Among 13 crystals that contain silicon, we look for one with an effective hole mass of 0.49 mₑ, within 0.05 mₑ. The effective hole mass is calculated with PBEsol using CP2K, for one candidate after another.

The table below lists the band gap of each candidate, taken from earlier calculations.

\begin{tabular}{lrr}
\hline
candidate & structure & band gap (eV) \\
\hline
TiSiN2O & Cm & 2.07 \\
Zn2Si2SbAs3 & C2 & 0.49 \\
Si2GeS6 & C222 & 1.16 \\
Hf5SiN8 & I-4 & 1.77 \\
Zr2PdPtSiGe & Pmm2 & 0.87 \\
Si5GeC6 & P3m1 & 1.86 \\
ZrSiC2 & P3m1 & 0.82 \\
TiSiPb2O6 & Fm-3m & 1.57 \\
ZnSiN2 & R3m & 0.59 \\
ZrSi2GeSn2N8 & Pm & 1.47 \\
Ba4SiGe3O12 & P1 & 3.41 \\
SiGeSn2O8 & C2/m & 0.88 \\
ZrSi2C3 & P6\_3mc & 0.56 \\
\hline
\end{tabular}

In earlier results for crystals that contain silicon, the band gap and the effective hole mass have mostly risen together, so that a larger band gap usually means a larger effective hole mass. We follow this pattern when choosing the next candidate.

The search starts with Si2GeS6, which gives 0.98 mₑ. This is too high, so a crystal with a smaller band gap comes next: ZnSiN2, with 0.59 eV. It gives 0.52 mₑ. That is close enough to 0.49 mₑ, and the search ends with this crystal.